### Target band gap for CaF2 (fluorite): a scan over thickness of a film with (111) faces

We seek the thickness of a film with (111) faces for which the band gap of CaF2 (fluorite) equals 6.59 eV within 0.01 eV. The calculations are done with PBE using VASP. Runs were possible only at the settings 6.4, 9.6, 12.7 and 15.9 Å.

At 12.7 Å, the calculation yields 6.63 eV. The value is too high. A single run cannot show the trend, so we also run at 9.6 Å. That gives 6.58 eV. This is close enough to the target value of 6.59 eV. The search therefore ends.